## Searching crystals of space group Cmmm for a chosen mean nearest-neighbour distance

The task is to find which of 9 crystals of space group Cmmm has a mean nearest-neighbour distance of 2.152 Å, within 0.020 Å. We shall calculate the mean nearest-neighbour distance with PW91 in SIESTA, taking one candidate after another.

For every candidate we already know the mean atomic mass, as shown in the following table.

| candidate | mean atomic mass (u) |
|---|---|
| TaPF | 77.0 |
| MnNiCl4 | 42.6 |
| TaSi | 104.5 |
| MgPdF4 | 34.5 |
| VAlO4 | 23.7 |
| NbW2O8 | 53.5 |
| VInO4 | 38.3 |
| VGaO4 | 30.8 |
| ZrHfO4 | 55.6 |

Among crystals of space group Cmmm, a higher mean atomic mass has mostly gone with a larger mean nearest-neighbour distance in earlier results, and this helps us decide what to try next.

1. Our first calculation is for NbW2O8, and it gives 1.951 Å.
2. Too low. Following the rule of thumb, we move to a higher mean atomic mass and try ZrHfO4 (55.6 u), which gives 2.102 Å.
3. That falls short of the target, so we choose a candidate with a higher mean atomic mass, namely TaPF at 77.0 u. The calculation gives 2.299 Å.

It is worth pausing to see why we stop here. The guiding rule, together with what we have calculated, tells us that mean atomic mass ought to lie between 55.6 u and 77.0 u. When we check the remaining candidates, none of them does. The best result we obtained was for ZrHfO4, at 2.102 Å, after three runs in all.